Which of the crystals of four elements has the wanted minimum direct gap

Goal: among 12 crystals of four elements, find one whose minimum direct gap is 1.94 eV within 0.10 eV. Calculations use HSE06 in VASP, one crystal at a time. Before the calculations, the structures were relaxed with PBE.

The table lists the known mean atomic mass of every candidate.

```
candidate    structure  mean atomic mass (u)
AlFe2BiO6           R3                  44.4
LaTiSbO6          P312                  44.9
BaMg2AsP          P4mm                  58.4
GePb4Te2Se3         Cm                 139.4
Y2ScInN4          C2/m                  49.2
ZrHfTi2O8         C222                  41.1
SiGe2Sn3O12         P2                  40.1
TiGe2SnO6       P4/mmm                  40.8
TaNbCu2S6       Pmc2_1                  59.3
ZrTi2Pb3O9        P4mm                  63.5
Y2BiSbO7          Imma                  56.4
Bi4PIO4           C2/m                 105.8
```

We use a trend from earlier results for crystals of four elements: where the mean atomic mass is higher, the minimum direct gap is mostly smaller.

We calculate TaNbCu2S6 first and get 1.09 eV. Too low. Next is SiGe2Sn3O12, whose mean atomic mass is lower, at 40.1 u. The result is 4.03 eV. The linear estimate is a mean atomic mass of about 53.7 u. The closest remaining candidate is Y2BiSbO7, at 56.4 u, which gives 4.00 eV. The value is above the target. We move to a higher mean atomic mass and try BaMg2AsP (58.4 u), which gives 1.91 eV. The result meets the target of 1.94 eV, so this is our crystal.